Al2AsP (R3m) with the biaxial strain in the (0001) plane varied to match a required mean nearest-neighbour distance

Using PET-OMat-S in UPET 0.3.1, we searched for the biaxial strain in the (0001) plane at which the mean nearest-neighbour distance of Al2AsP (R3m) equalled 2.4165 Å within 0.0020 Å. The available settings were -3, -1.5, 0, +1.5 and +3 %, and no calculations were made between or beyond them.

We began at -1.5 % and obtained 2.3974 Å.

At this stage the value was too low. It is known that stretching a crystal usually moves its atoms apart. The search therefore continued with +1.5 %, and the result was 2.4221 Å.

Since the results at -1.5 % and +1.5 % bracketed the target, we tried 0 %, which lies between them, and obtained 2.4097 Å.

We found that the target of 2.4165 Å fell between the results for 0 % and +1.5 %, which were adjacent settings. Neither was within the tolerance. The best available setting was therefore +1.5 %, with 2.4221 Å, and a straight line between the two results suggested about +0.8 %.

All runs from this exercise are collected in the following table in the order in which they were made.

| strain (%) | mean nearest-neighbour distance (Å) |
|---|---|
| -1.5 | 2.3974 |
| 1.5 | 2.4221 |
| 0 | 2.4097 |